Calculations with rigid-ion Morse, carried out in LAMMPS 22 Jul 2025, were used to determine the biaxial strain in the (001) plane at which the strain normal to the plane of BaZrO3 (cubic perovskite) equals 0.67 % within 0.10 %. The search is restricted to the computed settings, namely -3, -1.5, +1.5 and +3 %.

Starting at +3 %, the value obtained is -1.19 %. As a crystal that is stretched in a plane usually gets thinner across it, and the value obtained so far was too low, the search continued with +1.5 %. The result was -0.63 %. A straight line through the last two runs reaches the target at about -2.0 %. The nearest available setting is -1.5 %, which gives 0.70 %. As the result falls within the tolerance, the search is complete.